Among 10 crystals of four elements, one with a band gap of 1.334 eV (tolerance 0.080 eV) is sought. Each candidate is calculated separately, HSE06 in VASP.

The table lists the volume per atom of each candidate, taken from earlier calculations.

```
candidate    structure  volume per atom (Å³)
Al7GaP4N4           P1                 14.77
KNaTa2O6        P4/mmm                 12.46
AlBPN             P3m1                 11.38
Al2GaAg3S6        P31m                 18.53
BaCaSn2O6       P4/mmm                 13.48
BaNbNO2           P4mm                 14.57
NaMg4As2P       P4/mmm                 23.53
CdAg2GeS4       Pmn2_1                 23.23
CdSiSbAs    I2_12_12_1                 26.97
CuAg5As2S8          C2                 22.13
```

The choice of candidates follows a trend seen earlier for crystals of four elements. Those with a larger volume per atom mostly have a smaller band gap.

Run 1, CdSiSbAs: 0.888 eV. The result is too low. Moving to a smaller volume per atom, NaMg4As2P at 23.53 Å³ gives 1.380 eV. This crystal matches the target within the tolerance, which ends the search after two runs.